## Pressure required for a target lattice parameter c in PtTeSe (P3m1)

At which pressure does the lattice parameter c of PtTeSe (P3m1) come to 4.86 Å, within 0.01 Å? Calculations with PBE+D3(BJ) in GPAW answer this. The available settings are limited to 0, 0.5, 1, 1.5 and 2 GPa, and no runs are possible between or beyond them.

We start at 1.5 GPa, which gives 4.82 Å. With the result too low, the choice of the next setting follows from the fact that pressure usually shortens the lattice parameters. Running 1 GPa gives 4.84 Å. A linear estimate from the last two runs puts the target at about 0.50 GPa. We run the nearest available setting, 0.5 GPa, and get 4.86 Å. With this result inside the tolerance, the search for 4.86 Å is complete after three runs.